Our goal is a crystal with a band gap of 1.12 eV, within 0.20 eV, among 14 crystals that contain chlorine. With PBEsol in VASP, we calculate one candidate at a time until we find one. Before starting, we gather the formation energy of each candidate from earlier calculations in the following table.

| candidate | structure | formation energy (eV/atom) |
|---|---|---|
| K2TiCl6 | Fm-3m | -1.8446 |
| Sr2H2BrCl | P4mm | -1.5673 |
| CsNa3Cl4 | Pm-3m | -1.7217 |
| La2Br3Cl3 | P-3 | -2.3451 |
| Ga2Sb2P3Cl3 | Pmm2 | -0.1941 |
| Ca2BrCl3 | Pm | -2.3755 |
| Au2BrCl | I4_1md | -0.1615 |
| InAgAsCl | R3m | -0.2880 |
| Sr2BN2Cl | R-3m | -1.5445 |
| CsRbTl2Cl6 | F-43m | -1.3262 |
| KH2ClO | Cmcm | -1.4482 |
| Cs2InAgBr3Cl3 | Cmcm | -1.3445 |
| Cs2YCuCl6 | Fm-3m | -1.8702 |
| Bi2SCl2O | P-4m2 | -0.8077 |

For crystals that contain chlorine, earlier results suggest that a higher formation energy mostly goes with a smaller band gap. This trend helps us decide which candidate to try next.

The first candidate is Sr2BN2Cl, and the calculation gives 2.41 eV. Because the value is above the target, we look for a higher formation energy and take Bi2SCl2O (-0.8077 eV/atom). Its result is 1.13 eV. This crystal is therefore the one we were looking for, and the search ends here.